The question was which of 11 crystals that contain barium had a shear modulus of 18.58 GPa, within 3.00 GPa. The shear modulus was calculated for one candidate at a time with PET-OMat-S in UPET. The table below lists the volume per atom of the candidates, as obtained in earlier calculations.

\begin{tabular}{lrr}
\hline
candidate & structure & volume per atom (Å³) \\
\hline
Ba2MgHgO4 & P4/mmm & 19.384 \\
BaPd2Sb2 & P4/mmm & 25.948 \\
BaCaSb4 & Pm & 32.981 \\
Ba2TaAlO6 & P4/mmm & 13.238 \\
Cs2BaHfS4 & P-3m1 & 31.165 \\
BaSrZrMnO6 & Pmmm & 13.463 \\
BaSrPt2P2 & P-3m1 & 23.502 \\
Ba2TiTaO6 & P4/mmm & 13.701 \\
Ba2HfTiO6 & Amm2 & 14.268 \\
BaSr3Pb4 & Cm & 38.965 \\
Ba2CuAuAs2 & P-6m2 & 27.167 \\
\hline
\end{tabular}

In selecting candidates, I relied on the trend found earlier for crystals that contain barium: those with a larger volume per atom mostly showed a lower shear modulus.

The first candidate was Ba2CuAuAs2, whose shear modulus came out as 28.62 GPa. The value exceeded the target, and BaCaSb4, whose volume per atom of 32.981 Å³ was larger, was calculated next. It gave 17.55 GPa. With this result the crystal being looked for had been found, after two runs.